At which pressure does the volume per atom of Ba2LaRuO6 (P-1) come to 14.5 Å³, within 0.1 Å³? We answer this with PET-OMat-S calculations in UPET. The workflow supports runs at 0, 4, 8 and 16 GPa and at no other settings.

At 0 GPa, the first run gives 16.1 Å³. The value so far is too high. Since pressure lowers the volume per atom, the next setting to try is 4 GPa, which gave 15.6 Å³. Following a straight line through the last two runs, the target falls at about 12.8 GPa. So the next run is at 16 GPa, the nearest available setting, giving 14.4 Å³. This is close enough to the target of 14.5 Å³, and the search ends after three runs.